Question: for which share of Cl replaced by Br is the formation energy of ZrCl4 (P2/c) equal to -1.74 eV/atom, within 0.01 eV/atom? I settle it with calculations at the PBE+D3(BJ) level in VASP 6.6.1. Runs are only possible at 0, 37.5, 62.5, 87.5 and 100 %.

I start at 0 %, which gives -1.92 eV/atom. I began with the setting at the end of the range. The value there is too low, so the remaining candidates all lie on one side, and I continue with 62.5 %, which gives -1.74 eV/atom. This satisfies the tolerance, so no further run is needed.